In this example we search for a value of the share of P replaced by Sb. At that value, the lattice parameter a of AlP (zinc blende) should be 6.148 Å, give or take 0.030 Å. We use MACE-MPA-0+D3(BJ) in MACE 0.3.16 for every run. Only the following settings can be chosen for a run: 0, 33.3, 50, 83.3 and 100 %.

Our starting point is 0 %. There the calculation gives 5.441 Å. A result that is too low at the outermost setting leaves only one direction open. The subsequent run therefore used 33.3 %, for which the value was 5.654 Å. The direction was correct, but the step was too small. So we try 50 %. The result is 5.763 Å. We moved in the right direction, but not far enough. The next run is further on, at 83.3 %. It gives 6.009 Å. The result got closer to the target. It still has not reached it. We go on to 100 % and get 6.140 Å. The result is close enough to the target of 6.148 Å. We can stop the search now.